I looked for the strain along [001] under uniaxial stress at which TiVCN (P4/mmm) has a uniaxial stress of 5.098 GPa, allowing 1.000 GPa either way, and used PET-OMAD-S in UPET 0.3.1 for every run. The settings are limited to -2, -1, +1 and +2 %, so any run has to use one of them.

At +2 %, the first run gave 10.204 GPa. The current value is too high. More stretching needs more tensile stress, so I chose -1 % as the next setting. It gave -5.992 GPa. Following a straight line through the last two runs leads to about +1.1 %. The nearest available setting, +1 %, gave 5.460 GPa. Since this lies within the tolerance, no further runs were needed. The search took three runs in total.